## Selecting from tungsten-doped crystals that contain carbon by change in volume per atom

Which of 10 tungsten-doped crystals that contain carbon has a change in volume per atom of −1.4 %, within 0.1 %? The change in volume per atom is calculated with SevenNet-l3i5 in SevenNet, one candidate at a time. The table lists the distance to the site's neighbours of each candidate from earlier calculations.

| candidate | crystal structure | defect | mean distance to neighbours (Å) |
|---|---|---|---|
| TiNbAlC | P-3m1 | W-doped, cell of 32 atoms | 2.130 |
| Hf8CN4 | R-3m | W-doped, cell of 52 atoms | 2.226 |
| Zr3HfC4 | P4/mmm | W-doped, cell of 32 atoms | 2.259 |
| TaNb2CN2 | P-6m2 | W-doped, cell of 24 atoms | 2.249 |
| TiC | rock salt | W-doped, cell of 32 atoms | 2.177 |
| ZrHf2C3 | P-3m1 | W-doped, cell of 24 atoms | 2.261 |
| HfTa2C3 | P-3m1 | W-doped, cell of 24 atoms | 2.233 |
| TaNb2C3 | P2/m | W-doped, cell of 24 atoms | 2.219 |
| TaMoCN | P3m1 | W-doped, cell of 32 atoms | 2.248 |
| HfNbCN | R3m | W-doped, cell of 28 atoms | 2.218 |

In earlier results for tungsten-doped crystals that contain carbon, distance to the site's neighbours and change in volume per atom mostly move in opposite directions, a larger distance to the site's neighbours coming with lower values of change in volume per atom. The next candidate is chosen accordingly.

The first candidate is W-doped TaNb2CN2, with a change in volume per atom of −0.8 %. This is more than the target, which points toward a larger distance to the site's neighbours. W-doped ZrHf2C3, with 2.261 Å, gives −1.9 %. The last two results, joined by a straight line, suggest a distance to the site's neighbours of about 2.256 Å. Among the rest, W-doped Zr3HfC4 (2.259 Å) is nearest. It gives −1.4 %. This crystal is the one looked for, found after three runs.